### Locating the biaxial strain in the (010) plane at which NbW3Te4S4 (Pm) attains a given volume per atom

For NbW3Te4S4 (Pm), the question is which biaxial strain in the (010) plane brings the volume per atom to 21.707 Å³, within 0.080 Å³. This is answered by calculations with r2SCAN+D3(BJ) in the unnamed code. Runs are limited to -2.4, -1.2, 0, +1.2 and +2.4 %, and no intermediate settings are available.

A first calculation is made at +2.4 % and gives 23.282 Å³. Physically, stretching a crystal usually gives it more volume. As the value so far is too high, the next run was made with +1.2 %, which yields 22.863 Å³. From the last two runs, a linear estimate puts the target at roughly −2.1 %. The run at −2.4 %, the nearest available setting, gives 21.683 Å³. With 21.683 Å³ at −2.4 %, the target is reached, and the search stops after three runs.